# Finding the pressure that gives TiH2 (I4/mmm) the wanted volume per atom

Using LDA in SIESTA 5.4.2, we look for the pressure at which the volume per atom of TiH2 (I4/mmm) equals 6.458 Å³ to within 0.020 Å³. Keep in mind that calculations are available only at 0, 3, 6, 9 and 12 GPa, so the answer has to be one of these settings.

We start at 0 GPa and obtain 6.792 Å³. So far the result is too high. Recall that pressure lowers the volume per atom. Following that, we try 3 GPa next and obtain 6.671 Å³.

Drawing a straight line through the last two results, we expect the target at about 8.3 GPa. The nearest setting we can use is 9 GPa, and it gives 6.453 Å³. That is close enough to the target of 6.458 Å³, and the search ends after three runs.